Which of 16 crystals with the fluorite structure had an elastic constant C11 of 524.7 GPa, within 20.0 GPa? To find out, we calculated the elastic constant C11 of one candidate at a time, using MACE-MPA-0 in MACE 0.3.16. We began by looking up the formation energy of each candidate, which earlier calculations had already provided. These values are collected here.

```
candidate,formation energy (eV/atom)
ZrS2,-1.2835
CrH2,-0.0176
NiSi2,-0.3517
HfO2,-3.6607
CoSi2,-0.4883
ZrO2,-3.4540
NiAs2,-0.0750
CoCu2,0.6774
ZrSe2,-1.0490
AuSn2,-0.1338
RuSi2,-0.2638
HgSn2,0.1378
PtSn2,-0.4664
NiCu2,0.4597
NiPt2,0.2168
SnO2,-1.6081
```

We used a trend seen in earlier results for crystals with the fluorite structure: those with a higher formation energy mostly had a lower elastic constant C11. This guided which candidate we picked.

1. The search started with PtSn2. The calculation gave 132.1 GPa.
2. The last value was too low, so we looked for a lower formation energy. With −3.4540 eV/atom, ZrO2 fit, and it gave 509.4 GPa.

The value lay within the tolerance, so this crystal was the one, and the search was complete after two runs.